The strain along [0001] under uniaxial stress is sought at which TeSeO6 (R-3) has a mean nearest-neighbour distance of 1.830 Å, to within 0.001 Å. The mean nearest-neighbour distance is calculated with PBEsol using the unnamed plane-wave code. Calculations are available only at the following settings: -1.2, 0, +1.2 and +2.4 %.

The search starts at 0 %, with a result of 1.827 Å. It is known that stretching a crystal usually moves its atoms apart. As the value was too low, the search moved to +2.4 %, and the result was 1.833 Å.

From a straight line through the two latest runs, the target lies at about +1.2 %. The nearest setting available is +1.2 %. It gives 1.830 Å. This is within the tolerance, and the search was stopped after three runs.